## Finding the pressure that gives TaSbO5 (Cmcm) a set mean nearest-neighbour distance

At which pressure does the mean nearest-neighbour distance of TaSbO5 (Cmcm) come to 1.8619 Å, within 0.0010 Å? We find out with PET-MAD-S 1.6 in UPET 0.3.1. Our data set gives results at 0, 1.5, 3, 4.5 and 6 GPa only.

The first run, at 0 GPa, gives 1.8888 Å. Our current result is too high. Because pressure usually brings the atoms closer together, we choose 3 GPa next. That run gives 1.8745 Å. The last two runs give a linear estimate of about 5.6 GPa. We choose 6 GPa, the closest setting, and find 1.8614 Å. This lies within the tolerance of the target, so the search ends.